**Looking for the biaxial strain in the (001) plane that gives SrCaTiO4 (I4mm) the wanted density**

This search looks for the biaxial strain in the (001) plane that brings the density of SrCaTiO4 (I4mm) to 4.328 g/cm³ (tolerance 0.008 g/cm³). Calculations use PBE in Quantum ESPRESSO 7.5. The available settings are limited to -3, -2, -1 and 0 %, and the answer must be sought among these.

The first run, at 0 %, gives 4.273 g/cm³. With the value too low and knowing that stretching a crystal usually lowers its density, we step over to -1 %. That run gives 4.329 g/cm³. That is within the tolerance, so the search stops here after two runs. Interpolated between runs, exactly 4.328 g/cm³ would come at roughly -0.98 %.